Adjustment of the minimum optical phonon frequency of MgZn2O3 (I-4m2) by variation of biaxial strain in the (001) plane

This section determines the biaxial strain in the (001) plane required for MgZn2O3 (I-4m2) to reach a minimum optical phonon frequency of 150 cm⁻¹ within 1 cm⁻¹. All runs were performed in LAMMPS at the rigid-ion Morse level. Of all conceivable settings, runs are possible only at -2.4, -1.2, 0, +1.2 and +2.4 %.

At 0 %, the first calculation yielded 140 cm⁻¹.
A value below the target was obtained, and one run alone gives no direction, so +2.4 % was tried next, with the result 150 cm⁻¹.
This lies within the tolerance, and the search was completed.